The question here is which of 10 crystals with the Heusler structure has a minimum optical phonon frequency of 134 cm⁻¹, within 3 cm⁻¹. The minimum optical phonon frequency is calculated one candidate at a time with PBEsol in VASP. The following table gives the mean atomic mass of all candidates, which is known beforehand.

```
candidate  mean atomic mass (u)
LuPd2Sb                  127.39
LiAlAu2                  106.97
VAlCo2                    48.95
Li2MgPb                   61.35
LiGa2Sn                   66.27
AlCu2Pt                   87.29
ScGaAg2                   82.60
Cu2AgSn                   88.42
HfBe2Co                   63.86
MgZnCd2                   78.63
```

Earlier results for crystals with the Heusler structure show that those with a higher mean atomic mass mostly have a lower value of the minimum optical phonon frequency. This was used to guide the choice of candidates.

The first candidate is VAlCo2, and its minimum optical phonon frequency comes out as 229 cm⁻¹.

This is too high, so the next candidate has a higher mean atomic mass: Cu2AgSn, with 88.42 u. It gives 121 cm⁻¹.

The last two results give a straight line. The target lies at a mean atomic mass of about 83.67 u. Of the candidates left, ScGaAg2 is closest (82.60 u). It gives 103 cm⁻¹.

With ScGaAg2, the value moved away from the target instead of closer, which shows that the mean atomic mass does not decide everything. The search therefore continues. Since the result is below the target, a crystal with a lower mean atomic mass is chosen next. This is LiGa2Sn, whose mean atomic mass is 66.27 u, and it gives 95 cm⁻¹.

The result for LiGa2Sn moved away from the target, against the rule of thumb, so the mean atomic mass is not all that counts. The search goes on from here. Since the result is below the target, a crystal with a lower mean atomic mass is chosen next. This is Li2MgPb, whose mean atomic mass is 61.35 u, and it gives 132 cm⁻¹.

This matches the target of 134 cm⁻¹ within the tolerance, so the search among the crystals ends here.